Calculations with PBE in VASP are made for one candidate after another, to find which of 11 crystals of four elements has a formation energy of -2.2710 eV/atom within 0.0600 eV/atom.

Each candidate's mean atomic mass is known beforehand and given in the table.

```
candidate          mean atomic mass (u)
Mn2Al4NiHg (Pmmm)                    60
AlGa6As5P2 (Cm)                      63
GaHg2PtPb2 (R-3m)                   180
ZrMnOsW (I-4m2)                     130
Mg2Cd2Te3Se (R3m)                    92
Er2YMn2Ge2 (Pbcm)                    97
Pt2RhIrO8 (Pmmm)                     68
Si6GeSnO16 (Fmmm)                    26
Zn2GaIn3O8 (R-3m)                    48
Ge2SnTe2Se (Imm2)                   100
K4NiAu6Ge2 (R-3m)                   119
```

Among crystals of four elements, a higher mean atomic mass has in earlier results mostly gone with a higher formation energy. The search makes use of this. The search begins with Mg2Cd2Te3Se. Its formation energy is calculated as -0.7110 eV/atom. The result exceeds the target, so the search turns to a lower mean atomic mass. With Zn2GaIn3O8, whose mean atomic mass is 48 u, the value is -1.5567 eV/atom. This is too high, so a crystal with a lower mean atomic mass is taken next: Si6GeSnO16, whose mean atomic mass is 26 u. It gives -2.2717 eV/atom. This crystal is the one sought, and the search ends here.